Determination of the biaxial strain in the (0001) plane at which SnS2 (CdI2 type) attains a target density

For SnS2 (CdI2 type), the biaxial strain in the (0001) plane giving a density of 4.62 g/cm³, with a tolerance of 0.01 g/cm³, was searched for. The calculations were carried out at the PBEsol+D3 level using GPAW 26.7.0. Runs are available at 0, +1, +2 and +3 % only.

At 0 %, a value of 4.66 g/cm³ was obtained in the first run. A value that is too high has been obtained up to this point. Since stretching a crystal usually lowers its density, the setting +2 % is selected next, and the result is 4.59 g/cm³. Drawing a straight line through the last two points yields about +1.1 % for the target. The next run was therefore performed at +1 %, giving 4.62 g/cm³. The target of 4.62 g/cm³ is thus met within the tolerance, and the search is ended after three runs.